We search 11 crystals of three elements for a band gap of 1.84 eV, within 0.20 eV. The calculations use PBE+D3(BJ)+SOC in GPAW. One candidate is done at a time. The crystal structures were relaxed beforehand with a different method, PBE. For each candidate the mean atomic mass is available in advance:

| candidate | mean atomic mass (u) |
|---|---|
| Cu8SbAs3 (Amm2) | 71.2 |
| GaAuSe2 (P3m1) | 106.2 |
| GaAlP2 (R3m) | 39.7 |
| NaAgCl2 (R-3m) | 50.4 |
| KNaCl2 (R-3m) | 33.2 |
| InAuSe2 (P3m1) | 117.4 |
| GaAlN2 (R3m) | 31.2 |
| AlCuS2 (I-42d) | 38.7 |
| NaLiCl2 (R-3m) | 25.2 |
| AlGa2P3 (P3m1) | 43.2 |
| AlAgS2 (I-42d) | 49.7 |

The choice rests on earlier results for crystals of three elements. In these, the band gap mostly falls as the mean atomic mass rises.

Start with GaAlP2. Result: 1.60 eV.

The last result is too low. So a crystal with a lower mean atomic mass is next: KNaCl2, with 33.2 u. It gives 4.92 eV.

Linear estimate from the last two results: a mean atomic mass of about 39.2 u. The nearest remaining candidate is AlCuS2 (38.7 u). Result: 1.64 eV.

The result is within the tolerance. The search ends with this crystal.